## Adjusting biaxial strain in the (110) plane to obtain a given maximum atomic spin moment for MnFe2Ni9 (P4/mmm)

At which biaxial strain in the (110) plane does the maximum atomic spin moment of MnFe2Ni9 (P4/mmm) come to 3.32 μB, within 0.01 μB? I settle this with PBE calculations in SIESTA. For the structures, I used those obtained earlier by relaxation with PBEsol. My calculations are restricted to the settings -1.5, 0, +1.5 and +3 %, so I cannot evaluate any value in between.

My first calculation is at +3 %, with a result of 3.40 μB. +1.5 % is my second choice: the first run sat at one end of the available settings and returned a value that was too high, so the remaining options all lie on one side. The run with +1.5 % gives 3.35 μB. Drawing a straight line through the last two runs puts the target at roughly +0.6 %. I take 0 %, the nearest available, and get 3.30 μB. Result of the search: no setting qualifies. The target of 3.32 μB sits between the values from 0 % and +1.5 %, two neighbouring settings, and both miss the tolerance. The best I have is 0 %, at 3.30 μB. A straight line through both results crosses 3.32 μB at about +0.6 %.